Finding a crystal with a set formation energy among crystals of space group C2/m

The target is a formation energy of −0.96 eV/atom, within 0.10 eV/atom. The candidates are 9 crystals of space group C2/m. Each run uses PBEsol in Quantum ESPRESSO on one candidate. The mean atomic mass is known for all candidates. The table lists it.

```
candidate  mean atomic mass (u)
MgVSe2                    58.30
Al4GeO8                   23.73
TaSbO                    106.24
HfGa4O8                   45.03
AlGaSe3                   66.72
Zn3CoF8                   33.92
LiAu7O4                  120.81
Hf2NbGeO8                 54.21
Ni4Pd                     68.24
```

Within crystals of space group C2/m, the formation energy is mostly higher where the mean atomic mass is higher. This rule from earlier results directs the search.

Hf2NbGeO8 is calculated first. It gives −2.70 eV/atom. The value is below the target. The next candidate should have a higher mean atomic mass. TaSbO has 106.24 u, and it gives −0.93 eV/atom. The tolerance is met. The search ends after two runs.